### Strain along [001] under uniaxial stress and the mean nearest-neighbour distance of Fe2Co3Ag3 (P4mm)

The task is to find the strain along [001] under uniaxial stress at which the mean nearest-neighbour distance of Fe2Co3Ag3 (P4mm) reaches 2.5457 Å, within 0.0006 Å. EAM calculations in LAMMPS provide the answer. The available runs cover -0.75, 0, +0.75 and +1.5 % and no settings in between.

At 0 %, the first run yields 2.5490 Å.

The current result is too high, and stretching a crystal usually moves its atoms apart. The search therefore tries -0.75 % next and obtains 2.5458 Å. That meets the target of 2.5457 Å within the tolerance, and the search stops.